Finding the biaxial strain in the (0001) plane that gives Al4As3P (R3m) a target density

Using Quantum ESPRESSO at the PBEsol level, we search for the biaxial strain in the (0001) plane that brings the density of Al4As3P (R3m) to 3.47 g/cm³ within 0.01 g/cm³. Within this study, simulations are restricted to -3, -1.5, 0, +1.5 and +3 %.

Initially, at +3 %, the value is 3.25 g/cm³. The value so far is too low. Since stretching a crystal usually lowers its density, the next run uses +1.5 % and gives 3.32 g/cm³. Next comes -1.5 %, the setting closest to the linear estimate of about -1.7 %. It gives 3.47 g/cm³. Since this matches the target of 3.47 g/cm³ within the tolerance, no further runs are needed.